This brief looks among 11 crystals of space group I-4 for one with a mean nearest-neighbour distance of 2.7074 Å, with a tolerance of 0.0300 Å. Runs use r2SCAN in VASP 6.6.1, one candidate at a time.

Below, I list the known mean atomic mass of every candidate.

| candidate | mean atomic mass (u) |
|---|---|
| AlAu2BSe4 | 93.5 |
| Ti2SiGeO8 | 27.0 |
| ZnCdSn2Sb4 | 112.8 |
| SiGePb2O8 | 53.6 |
| GeSnSe4 | 84.5 |
| AlCd2CuSe4 | 78.9 |
| In4As2PN | 81.8 |
| InCu2BSe4 | 71.1 |
| InCu2BTe4 | 95.4 |
| Al2CuAuS4 | 55.3 |
| InCu2BS4 | 47.6 |

I rely on a trend from earlier results for crystals of space group I-4: those whose mean atomic mass is higher mostly have a mean nearest-neighbour distance that is larger. The first candidate is In4As2PN, and its mean nearest-neighbour distance comes out as 2.3587 Å. Since the value falls short, I move to a higher mean atomic mass and choose ZnCdSn2Sb4 (112.8 u). The result is 2.7233 Å. It matches the target of 2.7074 Å, and I stop after two runs.